Finding the thickness of a film with (110) faces that sets the ionisation energy of CdS (zinc blende)

We look for the thickness of a film with (110) faces at which CdS (zinc blende) has an ionisation energy of 6.003 eV, within 0.002 eV. The runs use PBE+D3 in PySCF 2.15.1. Geometries were taken from an earlier relaxation with PBE. The available settings are 6.2, 10.4, 14.5 and 18.7 Å. No other settings can be run.

A first calculation at 18.7 Å returns 6.006 eV. The first run used an end setting and gave a value that was too high. Only settings on one side remain. The next is 14.5 Å, which gives 6.002 eV. That is close enough to 6.003 eV. The search stops after two runs.